**A target maximum zone-centre phonon frequency without LO shift among crystals that contain tantalum**

The goal is a crystal with a maximum zone-centre phonon frequency without LO shift of 405.5 cm⁻¹, within 20.0 cm⁻¹. The candidates are 14 crystals that contain tantalum. We compute them one after another with PBEsol in the unnamed plane-wave code.

Earlier calculations give the volume per atom of each candidate, as listed below.

| candidate | volume per atom (Å³) |
|---|---|
| TiTaAl4 (Amm2) | 15.659 |
| TaWSi2Ge2 (P4/mmm) | 14.572 |
| TaIrO4 (P2_1/c) | 10.135 |
| HfTa2Nb2N5 (I4mm) | 10.716 |
| Ta2CuRu (I4/mmm) | 14.958 |
| TaNiSi (half-Heusler) | 14.718 |
| TaNbAg2 (P4/mmm) | 16.852 |
| Ba2TaGaO6 (P4/mmm) | 13.097 |
| Ta4Al3Ru (Im-3m) | 16.027 |
| TiTaNb2C4 (P3m1) | 12.411 |
| TiTaAl2 (P4/mmm) | 16.081 |
| TaMoCO (P3m1) | 10.704 |
| NaTaO3 (R3c) | 11.855 |
| ZrTaCu2 (P-6m2) | 15.798 |

The choice of candidates follows a trend in earlier results for crystals that contain tantalum. There, a larger volume per atom mostly comes with a lower maximum zone-centre phonon frequency without LO shift. The search begins with TaMoCO. Its maximum zone-centre phonon frequency without LO shift is 675.4 cm⁻¹. This exceeds the target. The next candidate has a larger volume per atom. We choose Ba2TaGaO6, with 13.097 Å³, which yields 707.2 cm⁻¹. The result for Ba2TaGaO6 moved away from the target, against the rule of thumb. The volume per atom is therefore not the only factor. The search continues. Since the value is above the target, we try Ta4Al3Ru, with a larger volume per atom of 16.027 Å³. This gives 320.7 cm⁻¹. We draw a straight line through the last two results. It places the target near a volume per atom of 15.384 Å³. The nearest remaining candidate, TiTaAl4 at 15.659 Å³, gives 369.3 cm⁻¹. The value lies below the target, so we move to a smaller volume per atom. TaNiSi has 14.718 Å³ and gives 309.5 cm⁻¹. TaNiSi departs from the expected trend. Its result lies further from the target. Other factors besides the volume per atom must matter. Since the value is below the target, we try TaWSi2Ge2, with a smaller volume per atom of 14.572 Å³. This gives 404.9 cm⁻¹. This crystal is therefore the one sought, and the search ends.